Locating the biaxial strain in the (100) plane at which HfSn3O8 (Cmmm) attains a prescribed volume per atom

The question here is at which biaxial strain in the (100) plane the volume per atom of HfSn3O8 (Cmmm) reaches 12.101 Å³, within 0.020 Å³, and calculations with MACE-MPA-0+D3(BJ) in MACE are used to answer it. The search is confined to the settings -2.25, -1.5, -0.75 and 0 %, since these are the only ones at which a run can be made.

The first run, at 0 %, gives 12.396 Å³.
It is known that stretching a crystal usually gives it more volume. With the current value too high, this fixes the side on which the search must continue, and the run with -1.5 % returned 12.105 Å³.
The result falls within the tolerance of the target, and the search is complete after two runs.